The target is a volume per atom of 9.296 Å³ for BN (Fmm2), within 0.040 Å³. I varied the biaxial strain in the (010) plane and calculated each setting with GFN1-xTB in tblite. I can only run it at 0, +1.5, +3 and +4.5 %.

Starting at +1.5 %, I got 9.543 Å³.

The current value is too high. The relevant fact here is that stretching a crystal usually gives it more volume. Following it, the next setting is 0 %. That run gives 9.286 Å³. This is close enough to 9.296 Å³. The search ends after two runs.